# A search among crystals of space group P-31m for a wanted value of formation energy

Among 10 crystals of space group P-31m, I looked for one with a formation energy of -2.9338 eV/atom (within 0.0500 eV/atom), calculating candidates one by one with PBE in Quantum ESPRESSO. The mean atomic mass of each candidate is already known and is listed below.

| candidate | mean atomic mass (u) |
|---|---|
| Ag5Pb2O6 | 80.75 |
| Au5Pb2O6 | 115.02 |
| TiCr2Mo3N6 | 43.65 |
| Zr10CuAuSn6 | 104.72 |
| AlGa2In3Cu6O12 | 45.17 |
| Hf4CS2N | 100.51 |
| Al2GaIn3Cu6O12 | 43.39 |
| Cu5Pb2O6 | 63.70 |
| BaLiGaF6 | 36.44 |
| Cd2BiAsS6 | 70.11 |

As a guide, earlier results for crystals of space group P-31m suggest that a higher mean atomic mass usually goes with a higher formation energy, and candidates are chosen on that basis.

The calculation for Cd2BiAsS6, the first candidate, gives -0.1982 eV/atom. That is too high, so the next candidate should have a lower mean atomic mass: BaLiGaF6, at 36.44 u. It gave -2.9091 eV/atom. With this result, the crystal sought has been found, after two runs.